The ionisation energy of sheets that contain antimony and a search for a chosen value

The question here was which of the 9 sheets that contain antimony reaches an ionisation energy of 6.7 eV to within 0.1 eV. I used PBE+D3(BJ) in VASP and calculated the candidates one after the other. The table below lists the band gap of each candidate, taken from earlier calculations.

| candidate | form | band gap (eV) |
|---|---|---|
| SbI3 | single layer | 2.183 |
| Bi3SbTe6 | single layer | 0.923 |
| Sb2TeSe2 | 3 layers | 0.334 |
| Sb2Te2O | single layer | 0.792 |
| BiSbN2F2 | single layer | 1.822 |
| BiSbBr6 | 3 layers | 2.438 |
| BiSbTeSe2 | turned 180°, Se over Se | 0.744 |
| Sb6Te8S | single layer | 0.636 |
| Sb2S2IBr | single layer | 1.800 |

Among sheets that contain antimony, a larger band gap mostly goes with a higher ionisation energy, according to earlier results. This helped me decide which candidate to try.

The first candidate I calculated was Bi3SbTe6, and its ionisation energy came out as 5.2 eV. This was too low, so I chose a crystal with a larger band gap next: BiSbBr6, whose band gap is 2.438 eV. It gave 6.7 eV. This crystal matches the target of 6.7 eV within the tolerance, which ended my search.